Tuning the in-plane stress of SrCaTi2O6 (I-42m) through the biaxial strain in the (001) plane

The question here is at which biaxial strain in the (001) plane the in-plane stress of SrCaTi2O6 (I-42m) reaches 4.520 GPa, within 0.500 GPa, and we answer it with MACE-MPA-0 calculations in MACE. Keep in mind, though, that runs are possible at -1.6, -0.8, +0.8 and +1.6 % and nowhere in between.

We start at -1.6 %, which gives -4.907 GPa. The value so far is too low, and since more stretching needs more tensile stress, the next setting to try is -0.8 %, which gives -2.393 GPa. A straight line through the last two runs reaches the target at about +1.40 %. The nearest setting we can use is +1.6 %, and it gives 4.483 GPa. That is within the tolerance of the target, so the search stops here.